This search goes through 10 crystals that contain copper to find a band gap of 3.1 eV, within 0.1 eV. One candidate is calculated at a time, using CAM-B3LYP in VASP. The structures come from an earlier relaxation with r2SCAN. The mean atomic mass is already known for every candidate:

```
candidate            mean atomic mass (u)
CuPN2 (I-42d)                       30.63
CuAgHgSnS4 (I-4)                    77.37
Cu2HgGeS4 (I-42m)                   66.07
Al3InCu2Au2Te8 (C2)                108.60
Cu2HgGeS4 (I-4)                     66.07
Al2CuAuTe4 (I-4)                   103.11
In2CuAuTe4 (I-4)                   125.07
Cu2HgSnSe4 (I-42m)                  95.28
AlIn3Cu2Au2Te8 (C2)                119.58
HfCuAgHgS4 (I-4)                    84.84
```

Earlier results for crystals that contain copper show that those with a higher mean atomic mass mostly have a smaller band gap. This guides the choice of the next candidate. HfCuAgHgS4 is calculated first. The result is 4.3 eV. The value lies above the target, so the next candidate needs a higher mean atomic mass. AlIn3Cu2Au2Te8, with 119.58 u, gives 3.1 eV. That settles it: this is the crystal that was looked for.